**Share of Ga replaced by Al as a means to set the lattice parameter b of Ga3InSb2AsP (Cm)**

The aim here is to find the share of Ga replaced by Al that gives Ga3InSb2AsP (Cm) a lattice parameter b of 4.218 Å, within 0.001 Å. All runs use PBEsol, in VASP. The calculations cover only the settings 0, 33.3, 66.7 and 100 %.

A first run is made at 0 %. The result is 4.198 Å.

The opening run used the extreme setting at one end. Its result was too low. So the search moves inward to 66.7 %. This gives 4.211 Å.

The value moved toward the target but did not reach it. So the next run is at 100 %, further along. It gives 4.218 Å.

This meets the target of 4.218 Å within the tolerance. The search is complete.

The following table gives every run in this section, in the order in which it was carried out.

```
share replaced (%),b (Å)
0,4.198
66.7,4.211
100,4.218
```